# The bulk modulus of crystals of space group C2/m: a screening

Calculations with SevenNet-0 in SevenNet, one candidate at a time, should find which of 15 crystals of space group C2/m has a bulk modulus of 164 GPa within 6 GPa.

Earlier calculations give the volume per atom of each candidate, as the following table lists.

```
candidate	volume per atom (Å³)
Zr4CN3	12.52
Y3ScGa2N6	12.70
Co3NiCu2	11.29
LuNiAg2O4	14.06
W3Mo2Si10	13.68
Co2CuRu	12.02
Hf6SiSnO16	12.11
Al2Ga2SiO8	10.22
Co2NiRuSi8	13.56
Hf2TiWC4	11.39
LuFeAg2O4	14.35
HfRuPb2O6	13.36
TiTa4WC6	10.96
ZrTaSi4	15.87
MoP2	14.69
```

Earlier results for crystals of space group C2/m show that those with a larger volume per atom mostly have a lower bulk modulus, and this guides the choice of the next candidate.

We begin with Hf2TiWC4 and obtain 257 GPa. A larger volume per atom should bring the value down, so we try LuFeAg2O4 (14.35 Å³) and find 117 GPa. A straight line through the last two results puts the target at a volume per atom of about 13.36 Å³. Among the crystals left, HfRuPb2O6 comes nearest with 13.36 Å³, and it gives 167 GPa. This crystal is therefore the one the search looks for.